Target: a volume per atom of 12.78 Å³ for NiSi2 (I4/mcm), to within 0.02 Å³. Variable: biaxial strain in the (001) plane. Calculations: MACE-MPA-0, MACE. Calculations are available only at 0, +0.8, +1.6 and +2.4 %.

An initial calculation at 0 % gives 12.64 Å³. It is known that stretching a crystal usually gives it more volume. As the value so far is too low, the search continued with +0.8 %. The result was 12.78 Å³. This meets the target within the tolerance. No further runs were made.